For BeGa2O4 (P2_1/m), we seek the share of Ga replaced by Al giving a lattice parameter b of 3.018 Å, with a tolerance of 0.004 Å, from PBE calculations carried out in the unnamed code. Calculations are available only at 0, 25, 50, 75 and 100 %.

The first run, at 0 %, gives 3.041 Å.

At the extreme setting the first result was too high, which leaves settings on one side only. The next run, at 25 %, gave 3.017 Å. This value falls within the tolerance, and no further runs are needed.